## Screening films that contain tungsten for a chosen surface energy

We are looking for a surface energy of 3.22 J/m², within 0.09 J/m², among 14 films that contain tungsten. The surface energy is calculated for one crystal at a time, with r2SCAN in the unnamed plane-wave code. From earlier calculations we already know the mean nearest-neighbour distance of every candidate:

| candidate | crystal structure | film | mean nearest-neighbour distance (Å) |
|---|---|---|---|
| W2MoSi5Ge(010) | Cm | 4.6 Å | 2.4869 |
| W2MoSi6(001) | C222 | 13.2 Å | 2.4972 |
| WSiGe(100) | I4mm | 9.8 Å | 2.5914 |
| WMo(010) | Cmmm | 9.0 Å | 2.6674 |
| RuWO4(100) | Cmmm | 10.2 Å | 1.9143 |
| WGe(001) | P2_13 | 12.5 Å | 2.5116 |
| W2SiGe(11-20) | P-6m2 | 6.3 Å | 2.5256 |
| WMoSi3Ge(010) | Amm2 | 4.6 Å | 2.5255 |
| TaW(100) | Cmmm | 6.4 Å | 2.6416 |
| AlWO4(110) | C2/m | 4.8 Å | 1.8299 |
| W5Mo2(100) | Fmmm | 7.9 Å | 2.5643 |
| W4Mo3(110) | I4/mmm | 8.9 Å | 2.6666 |
| WN(10-10) | wurtzite | 9.9 Å | 1.9804 |
| WO2(110) | P4_2/mnm | 14.0 Å | 1.9541 |

For films that contain tungsten, earlier results show the mean nearest-neighbour distance and the surface energy mostly rising together, so a larger mean nearest-neighbour distance suggests a higher surface energy. That guides our choice. As a first try we take W2MoSi6(001). The calculated surface energy is 2.11 J/m². This is too low, so a crystal with a larger mean nearest-neighbour distance is chosen next: WMo(010), with a mean nearest-neighbour distance of 2.6674 Å. It gives 3.28 J/m². So this crystal is the one we were looking for.